Calculations with PBE in the unnamed plane-wave code serve to determine the share of Cl replaced by Br at which Cs2SnI3Cl3 (Fmm2) reaches a band gap of 0.85 eV, within 0.01 eV. The accessible settings are limited to 0, 33.3, 66.7 and 100 %, and no intermediate values can be run.

Starting at 33.3 %, the result is 0.75 eV.

To find the direction, a second run is made at 0 %, because the first value is too low. The result is 0.85 eV.

The search is complete, since this value is within the tolerance.